## A search of films with (101) faces for a specified work function

Which of 15 films with (101) faces has a work function of 4.06 eV, within 0.05 eV? We calculated the work function with PBEsol in Quantum ESPRESSO, one candidate at a time.

Earlier calculations provide the mean nearest-neighbour distance for all candidates, as summarised below.

| candidate | crystal structure | film | mean nearest-neighbour distance (Å) |
|---|---|---|---|
| Al4CuRu(101) | P4/mmm | 6.7 Å | 2.436 |
| NiMo2(101) | I4/mcm | 3.7 Å | 2.358 |
| InTe(101) | I4/mcm | 10.7 Å | 2.883 |
| LaRu2P2(101) | I4/mmm | 3.8 Å | 2.414 |
| BaCo2As2(101) | I4/mmm | 11.1 Å | 2.452 |
| Al2Cu(101) | I4/mcm | 11.3 Å | 2.490 |
| BaCr2As2(101) | I4/mmm | 3.8 Å | 2.580 |
| Co2B(101) | I4/mcm | 7.9 Å | 2.050 |
| PtO(101) | P4_2/mmc | 10.7 Å | 2.002 |
| Zr2Ir(101) | I4/mcm | 4.3 Å | 2.569 |
| KNi2Se2(101) | I4/mmm | 3.7 Å | 2.449 |
| Zr4AuP(101) | P4/mcc | 8.3 Å | 2.668 |
| PdPb2(101) | I4/mcm | 11.1 Å | 2.838 |
| BaRu2P2(101) | I4/mmm | 7.6 Å | 2.494 |
| Hf2Ge(101) | I4/mcm | 8.2 Å | 2.740 |

Earlier results for films with (101) faces show that those with a larger mean nearest-neighbour distance mostly have a smaller work function. This trend was used to guide the choice among the candidates.

1. The search started with Co2B(101), whose work function comes out as 4.83 eV.
2. With the value above the target, the search moved to LaRu2P2(101), a crystal with a larger mean nearest-neighbour distance (2.414 Å), which gives 4.46 eV.
3. A straight line through the two most recent results meets the target at a mean nearest-neighbour distance near 2.808 Å. The nearest remaining candidate, PdPb2(101) with 2.838 Å, gives 4.08 eV.

The result lies within the tolerance, and this crystal is therefore the one sought.